For SnPbO3 (Amm2), the biaxial strain in the (010) plane is varied until the volume per atom comes to 13.95 Å³, within 0.02 Å³. The calculations use PBEsol in VASP. The choice of setting is restricted to 0, +0.75, +1.5 and +2.25 %.

At 0 %, the result is 13.80 Å³. The result so far is too low, and stretching a crystal usually gives it more volume. This points to +1.5 %. Result: 14.07 Å³.

From the last two runs, a linear estimate gives roughly +0.83 %. The closest setting that can be used is +0.75 %. It yields 13.94 Å³. This is within the tolerance, and the search ends after three runs.